The question for this entry: at which pressure does the mean nearest-neighbour distance of SiGeSn2 (P-4m2) reach 2.6135 Å, within 0.0040 Å? We answer it with PBEsol calculations in VASP. Only 0, 1.5, 3, 4.5 and 6 GPa are available as settings for a run.

The first run, at 3 GPa, gives 2.5722 Å. Our last value was too low, and since pressure usually brings the atoms closer together, we know where to look next. The run at 1.5 GPa gives 2.5912 Å.

Fitting a straight line to the last two runs gives an estimate of about -0.3 GPa. We take 0 GPa, as close as we can get, and obtain 2.6137 Å. This is within the tolerance, and the search is complete after three runs.